At which share of Zn replaced by Mg would the effective electron mass of Zn4CdO5 (Cm) come to 0.16 mₑ, within 0.01 mₑ? This was determined by PBE calculations in CP2K 2026.2. The set of settings at which runs could be made was restricted to 0, 25, 50, 75 and 100 %.

Starting at 75 %, the calculated value was 0.26 mₑ.

As the value exceeded the target and one run could not show the direction, a second run was made at 25 %. It returned 0.15 mₑ.

The tolerance was met at this point, and the search ended.